The question is which pressure gives ScGe3H3O6 (R3m) a minimum direct gap of 3.915 eV, within 0.010 eV. It was answered by calculations with PBE0 in VASP. The crystal structures were relaxed beforehand with r2SCAN, a different method from the one used for the values here. Calculations are available only at the following settings: 0, 1.5, 3 and 6 GPa.

A first calculation at 1.5 GPa yields 3.983 eV.

The result lies above the target. To learn which way to move, a second run was made at 6 GPa, and it gives 3.803 eV.

A straight-line estimate through the last two runs lands at about 3.2 GPa. Since 3 GPa is the nearest available setting, that was run next, giving 3.913 eV.

The search is finished: the result lies within the tolerance, reached in three runs.